## A screen of crystals of space group Immm that contain oxygen by minimum direct gap

This page records a search among 10 crystals of space group Immm that contain oxygen for a minimum direct gap of 1.79 eV (tolerance 0.06 eV). Each candidate was calculated individually with PBEsol as implemented in VASP 6.6.1. Values of the formation energy from earlier calculations are available for all candidates and are shown in the table.

| candidate | formation energy (eV/atom) |
|---|---|
| Na2TiO3 | −2.380 |
| ZrHf2O6 | −3.586 |
| SiGeSn2O8 | −1.950 |
| K2TiO3 | −2.155 |
| TiSi2SnO8 | −2.534 |
| Zr3SiO8 | −3.219 |
| HfTi3O8 | −3.250 |
| Sc3Zr2N3O4 | −2.194 |
| Mg3Zn2O5 | −2.250 |
| Y2TaNbO8 | −3.182 |

In earlier results for crystals of space group Immm that contain oxygen, crystals with a higher formation energy have mostly shown a smaller minimum direct gap. This observation is used to choose among the candidates.

1. Starting with TiSi2SnO8, the result is 1.91 eV.
2. The next candidate is Na2TiO3, selected for its higher formation energy of −2.380 eV/atom, since the previous value was too high. Its result is 1.83 eV.

The result falls within the tolerance, so this crystal is the one that was looked for, and the search ends after two runs.